We calculate the band gap of 8 crystals of space group P1 one after the other with HSE06 in VASP, until a value lies within 0.04 eV of 1.29 eV. The geometries come from a prior relaxation with r2SCAN+rVV10. Already available is the mean atomic mass of every candidate, as shown below.

```
candidate     mean atomic mass (u)
Sn8Se7S                      95.91
Sn8Se5S3                     90.04
SnSb2TeSe3                  103.82
Sn3Sb6Te7Se5                113.08
SnPb2O4                      85.30
Ge4Sn4SeS7                   66.80
Sn4SeS3                      81.25
Ge4Sn4Se7S                   84.39
```

Earlier results for crystals of space group P1 show that those with a higher mean atomic mass mostly have a smaller band gap. This guides the choice of candidates.

First, Sn8Se5S3 is calculated. Its band gap is 1.12 eV. Since the value is below the target, the next candidate has a lower mean atomic mass: Ge4Sn4Se7S at 84.39 u, giving 1.30 eV. This is the crystal the search was looking for.